Which shear strain between [010] and [100] gives ZrHf3O8 (Amm2) a minimum direct gap of 4.43 eV within 0.01 eV? Runs with PBE in VASP 6.6.1 answer this. Of all settings, only 0, +1.12, +2.25 and +3.38 % can be used for runs.

Run 1 at 0 %: 4.47 eV. +2.25 % is tried next, as the first run, made at the outermost setting, came out too high and left settings on one side only. Result: 4.37 eV.

A straight line through the last two results points to about +0.9 %. The nearest setting, +1.12 %, gives 4.43 eV. That matches 4.43 eV within tolerance, and the search stops here, after three runs.

The table lists every run in the order performed.

```
strain (%)  minimum direct gap (eV)
0                              4.47
2.25                           4.37
1.12                           4.43
```